### Which pressure brings the lattice parameter c of AlGa2InSb4 (Pmm2) to its target value

Using PBEsol in the unnamed plane-wave code, we searched for the pressure that brings the lattice parameter c of AlGa2InSb4 (Pmm2) to 12.282 Å, with a tolerance of 0.020 Å. The calculations could only be carried out at 0, 2, 4 and 6 GPa, so the answer has to be read from these settings.

At 0 GPa, the first calculation returned 12.432 Å. The value obtained so far was too high, and since pressure usually shortens the lattice parameters, the search moved to 4 GPa, which gave 12.153 Å. A linear estimate from the latest two points places the target at roughly 2.2 GPa, and the run at the nearest setting, 2 GPa, returned 12.280 Å. Since this is within the tolerance, the search was complete.